Which of 9 crystals of space group P4/mmm has a volume per atom of 20.82 Å³, within 0.40 Å³? The volume per atom is calculated for one candidate at a time, with r2SCAN in GPAW 26.7.0. We already have the mean atomic mass for all candidates:

| candidate | mean atomic mass (u) |
|---|---|
| BaFe2SnO6 | 46.37 |
| La2SnPbO6 | 69.97 |
| Y2Ga8Co | 72.23 |
| Cd2Sn2TeSe3 | 103.34 |
| LiZnAg2 | 72.02 |
| AlCd7 | 101.73 |
| AlAg | 67.43 |
| NbCo2Ru | 77.96 |
| MgTiAl2O6 | 22.21 |

Among crystals of space group P4/mmm, a higher mean atomic mass mostly goes with a larger volume per atom. Earlier results show this. We use it to pick the next candidate.

First up: NbCo2Ru, with a volume per atom of 12.72 Å³.

That is too low. So a crystal with a higher mean atomic mass comes next: Cd2Sn2TeSe3, whose mean atomic mass is 103.34 u. It gives 26.18 Å³.

Draw a straight line through the last two results. It reaches the target near a mean atomic mass of 93.23 u. The closest remaining candidate is AlCd7 (101.73 u), which gives 21.02 Å³.

It meets the tolerance. This crystal is the answer, found after three runs.